**Selecting a crystal from the crystals of space group P-4m2 by its formation energy**

We sought which of 12 crystals of space group P-4m2 has a formation energy of -0.5474 eV/atom, within 0.1000 eV/atom, calculating the formation energy one candidate at a time with LDA in VASP. For each candidate, the table below gives the mean nearest-neighbour distance obtained in earlier calculations.

| candidate | mean nearest-neighbour distance (Å) |
|---|---|
| FePd3Pt4 | 2.6836 |
| CsGaCuAs2 | 2.6644 |
| SiPbS4 | 2.3389 |
| AlGaIn2P4 | 2.4015 |
| KGaCuAs2 | 2.6076 |
| RbInCuN2 | 2.2947 |
| RbGaCuAs2 | 2.6348 |
| RbScCuN2 | 2.2366 |
| SiGeS4 | 2.1928 |
| Al2AsP | 2.3865 |
| ZrSiO4 | 1.8813 |
| ZrHf3O8 | 2.0571 |

Earlier results for crystals of space group P-4m2 show that those with a larger mean nearest-neighbour distance mostly have a higher formation energy. This guides the choice among the candidates.

Calculated first, SiPbS4 has a formation energy of -0.2560 eV/atom. The value lies above the target, and the next candidate, RbInCuN2, has a smaller mean nearest-neighbour distance of 2.2947 Å. It yields 0.2836 eV/atom. Contrary to the rule of thumb, the result for RbInCuN2 moved away from the target, which shows that the mean nearest-neighbour distance alone does not determine the outcome. As the result is too high, SiGeS4 was taken next because of its smaller mean nearest-neighbour distance, 2.1928 Å, and it gives -0.5281 eV/atom. This crystal is therefore the one that was looked for, and the search ends after three runs.